**Tuning the minimum direct gap of LaInCu2O4 (C2/m) by biaxial strain in the (001) plane**

At what biaxial strain in the (001) plane does LaInCu2O4 (C2/m) have a minimum direct gap of 1.232 eV, within 0.020 eV? PBE runs in CP2K are used to find out. Runs are possible only at -2, -1, 0, +1 and +2 %.

The first run, at +1 %, gives 0.950 eV.

That is too low. One run cannot show which way to go, so a second one follows at 0 %. It gives 1.047 eV.

By a linear estimate, the target lies near -1.9 %. The next run uses the nearest setting, -2 %, and returns 1.234 eV.

That is within the tolerance of the target, so the search ends.